Calculations at the PBE level in GPAW were used to locate the biaxial strain in its plane at which LaZrBr2 (single layer) attains a mean nearest-neighbour distance of 2.9506 Å, to within 0.0008 Å. Runs can be carried out only at 0, +1.2, +2.4 and +3.6 %, with no intermediate settings.

We began at 0 %, which yields 2.9342 Å. So far the value is too low. It is known that stretching a crystal usually moves its atoms apart, and the search therefore continues with +2.4 %, for which we obtain 2.9452 Å. From a straight line through the last two points, the target should lie at roughly +3.6 %. The run at +3.6 %, the nearest setting available, yields 2.9507 Å. This agrees with the target of 2.9506 Å within the tolerance, and the search therefore ends here.

For completeness, every run discussed in this section is collected in the following table in chronological order.

```
strain (%),mean nearest-neighbour distance (Å)
0,2.9342
2.4,2.9452
3.6,2.9507
```